How the share of Sc replaced by Al changes the lattice parameter a of ScN (rock salt)

We want the lattice parameter a of ScN (rock salt) to equal 4.1514 Å, within 0.0200 Å. The setting we vary is the share of Sc replaced by Al. Each run is an LDA calculation in CP2K. Keep in mind that only a few settings are available. They are 0, 25, 50, 75 and 100 %.

The first run is at 25 %. It gives 4.3533 Å. We are too high. A single run cannot show the right direction. The second run, at 50 %, gives 4.2620 Å.

A straight line through the two latest points crosses the target at roughly 80 %. So we go to 75 %, the nearest setting. This gives 4.1497 Å. This is within the tolerance. So the search stops here.